Using PySCF with LDA, we calculate the effective electron mass of 10 crystals of space group P3m1, one at a time, looking for a value of 0.16 mₑ within 0.03 mₑ. The geometries come from an earlier relaxation with PBEsol. The table below lists the band gap of every candidate, taken from earlier calculations.

<table>
<tr><th>candidate</th><th>band gap (eV)</th></tr>
<tr><td>AlBP2</td><td>0.315</td></tr>
<tr><td>AlGaIn2N4</td><td>0.516</td></tr>
<tr><td>Cs3BiSbBr9</td><td>2.061</td></tr>
<tr><td>LaScO3</td><td>3.460</td></tr>
<tr><td>La2LuYO6</td><td>3.424</td></tr>
<tr><td>Sc2AlGaN4</td><td>2.719</td></tr>
<tr><td>Al2InAs3</td><td>0.686</td></tr>
<tr><td>Al3AsP2</td><td>1.302</td></tr>
<tr><td>B3Sb2P</td><td>0.524</td></tr>
<tr><td>Al2InAsP2</td><td>1.337</td></tr>
</table>

Earlier results for crystals of space group P3m1 show that those with a larger band gap mostly have a larger effective electron mass, and we use this to guide the choice. For Al2InAs3, the first candidate, the calculated effective electron mass is 0.06 mₑ. The value lies below the target, and the next choice is therefore Al2InAsP2, with a larger band gap of 1.337 eV. Its result is 0.34 mₑ. To bring the value down, we pick a crystal with a smaller band gap: Al3AsP2, at 1.302 eV. This gives 0.32 mₑ. After three runs, the search stops without a match. Judging by the results so far and the rule that guided the search, the crystal we want should have a band gap between 0.686 eV and 1.302 eV, but none of the untried candidates falls in that range. The closest result was that of Al2InAs3, at 0.06 mₑ.